Searching among crystals that contain lanthanum for a given formation energy

Here the search runs over 10 crystals that contain lanthanum. The aim is a formation energy of −2.294 eV/atom, within 0.100 eV/atom, and each candidate is calculated separately with PBEsol in the unnamed code. The mean atomic mass is already known for all candidates. It is listed in the following table.

```
candidate   structure  mean atomic mass (u)
LaSi2Ge2        P-3m1                  68.1
LaScFeBiO6         R3                  54.5
LaRuC          P4/nmm                  84.0
LaGa             Cmcm                 104.3
LaHfNO2          Imma                  72.7
La2FeSnS6       Fm-3m                  64.5
La2ZrFeS6       Fm-3m                  61.7
KLaZr2O6         Amm2                  45.6
La2Y2O         P4/mmm                  94.3
Cs2LiLaF6       Fm-3m                  52.6
```

Among crystals that contain lanthanum, a higher mean atomic mass has mostly gone together with a higher formation energy in earlier results, and the search makes use of this.

We begin with Cs2LiLaF6 and obtain −3.297 eV/atom.

The value falls short, so we pick LaSi2Ge2, whose mean atomic mass is higher at 68.1 u. It yields −0.302 eV/atom.

Joining the last two results by a straight line, we expect the target at a mean atomic mass of about 57.8 u. Among those left, LaScFeBiO6 (54.5 u) is nearest and gives −2.395 eV/atom.

A linear estimate from the last two results places the target near a mean atomic mass of 55.2 u. The closest candidate left is La2ZrFeS6, with 61.7 u. It yields −1.491 eV/atom.

The search therefore finishes without finding the crystal it was meant to find. From the values obtained and the rule behind the choice of candidates, one expects that crystal to have a mean atomic mass in the range from 54.5 u to 61.7 u. The candidates still untried all lie outside this range. The closest value seen so far is −2.395 eV/atom, obtained for LaScFeBiO6.